The question addressed is at which biaxial strain in the (0001) plane the density of AlGa5PN5 (P3m1) reaches 5.05 g/cm³, within 0.02 g/cm³. This is answered by PBE calculations in VASP. For this question, results can be obtained at 0, +1.5, +3 and +4.5 % only.

A first run was made at 0 %, giving 5.11 g/cm³. With the value so far being too high, the search is moved towards +1.5 %, because stretching a crystal usually lowers its density. This run gives 5.00 g/cm³. No available setting meets the tolerance. The results for the neighbouring settings 0 % and +1.5 % enclose the target of 5.05 g/cm³, and the closer of the two is obtained with +1.5 %, at 5.00 g/cm³. Linear interpolation between them places the target at about +0.8 %.